Search over biaxial strain in the (001) plane for CrWMo6N8 (Pm). Goal: density = 10.117 g/cm³ within 0.030 g/cm³. Runs: LDA, VASP 6.6.1. Runs are available only at -2, -1, 0, +1 and +2 %.

Run 1, at −2 %: 10.413 g/cm³. Value so far is too high. Since stretching a crystal usually lowers its density, the next setting is 0 %, which gives 10.115 g/cm³.

This is within the tolerance around the target of 10.117 g/cm³, so the search ends here after two runs. Exactly 10.117 g/cm³ would lie near −0.01 %, interpolating between the runs.